The goal here is to find, among 8 single layers, a crystal with an electron affinity of 3.90 eV, within 0.06 eV. Each candidate is calculated separately with HSE06@PBE in GPAW 26.7.0. Before these calculations, the structures had been relaxed with another method, PBEsol. Earlier calculations give the band gap for every candidate, as shown in the following table.

| candidate | band gap (eV) |
|---|---|
| Na2SnH6Se6 | 2.872 |
| ZrHfSeS3 | 1.689 |
| BiClO | 3.788 |
| SnI2 | 2.639 |
| GeSnSe2S2 | 1.036 |
| As4Se5S | 1.256 |
| PbI2 | 3.193 |
| GeI2 | 2.804 |

In earlier results for single layers, the band gap and the electron affinity mostly move in opposite directions, so a larger band gap points to a smaller electron affinity. This guides the choice. The first candidate is GeI2, with an electron affinity of 3.32 eV. Since the result is below the target, we look for a smaller band gap. ZrHfSeS3, at 1.689 eV, gives 4.85 eV. Drawing a straight line through the previous two points, the target should be near a band gap of 2.381 eV. The nearest remaining candidate is SnI2, at 2.639 eV, which gives 3.51 eV. The search ends without finding the crystal. As the rule guiding the search and the results so far suggest, its band gap should be between 1.689 eV and 2.639 eV. No candidate that has not yet been tried lies in this interval. Of the crystals computed, SnI2 gave the closest value, 3.51 eV.